Finding a target elastic constant C11 within crystals of space group I4/m that contain selenium

The task is to find, among 9 crystals of space group I4/m that contain selenium, a crystal whose elastic constant C11 is 75 GPa, within 4 GPa. Each candidate is calculated in turn with PET-OMat-S as implemented in UPET.

Values of the formation energy are already available for all candidates from earlier calculations and are summarized in the following table.

| candidate | formation energy (eV/atom) |
|---|---|
| Ag4TeSe5 | -0.043 |
| Ba2CuWSe6 | -0.845 |
| In6Te2SeS12 | -0.357 |
| Hf5Se4 | -0.946 |
| Sc5As4Se | -1.454 |
| Ba2CuMoSe6 | -0.871 |
| Ba2CuTeSe6 | -0.817 |
| In6TeSe2S12 | -0.339 |
| Al2TeSe4 | -0.620 |

For crystals of space group I4/m that contain selenium, earlier results indicate that the elastic constant C11 is mostly lower when the formation energy is higher. The search makes use of this.

The first candidate is In6Te2SeS12, with an elastic constant C11 of 37 GPa. This is too low, so a crystal with a lower formation energy comes next: Al2TeSe4, whose formation energy is -0.620 eV/atom. It gives 41 GPa. The result lies below the target. Moving to a lower formation energy, we calculate Hf5Se4 (formation energy -0.946 eV/atom) and find 134 GPa. From the last two results, a linear estimate suggests a formation energy of about -0.739 eV/atom. We therefore calculate Ba2CuTeSe6, whose formation energy of -0.817 eV/atom is the closest left, and obtain 76 GPa. This crystal matches the target of 75 GPa within the tolerance and is the one that was looked for.